### Selecting a crystal with a set effective electron mass from crystals of two elements

Goal: an effective electron mass of 0.307 mₑ, within 0.010 mₑ, among 9 crystals of two elements. One candidate per run, calculated with PBE+D3(BJ) in PySCF 2.15.1. Before these calculations, each structure was relaxed with PBEsol.

Earlier calculations give the minimum direct gap of each candidate:

| candidate | structure | minimum direct gap (eV) |
|---|---|---|
| AlN | wurtzite | 4.3 |
| BP | wurtzite | 2.8 |
| InP | wurtzite | 0.7 |
| AlSb | zinc blende | 1.6 |
| AlP | wurtzite | 2.5 |
| InP | zinc blende | 0.6 |
| CdTe | zinc blende | 0.8 |
| GaN | wurtzite | 1.9 |
| GaP | wurtzite | 1.4 |

Within crystals of two elements, candidates with a larger minimum direct gap have mostly shown a larger effective electron mass in earlier results, which directs the selection.

1. The first candidate is InP (wurtzite), with an effective electron mass of 0.058 mₑ.
2. Next, with a larger minimum direct gap: BP (2.8 eV), giving 0.340 mₑ.
3. The linear estimate from the last two results is a minimum direct gap of about 2.6 eV. The closest candidate left is AlP, at 2.5 eV, which gives 0.316 mₑ.

This is the crystal being looked for. The search ends after three runs.